Runs with optB88-vdW in CP2K 2026.2 determine at which pressure the volume per atom of NbNiSi4 (F222) comes to 13.499 Å³, within 0.040 Å³. Runs are possible only at the following settings: 0, 2, 4, 6 and 8 GPa.

A first run at 0 GPa yields 14.267 Å³. The current value is too high. It is known that pressure lowers the volume per atom. The next setting is therefore 2 GPa, giving 14.053 Å³. Taking the last two runs as a straight line, the target falls at about 7.2 GPa. The closest setting available, 8 GPa, yields 13.506 Å³. The result is within the tolerance, and the search stops.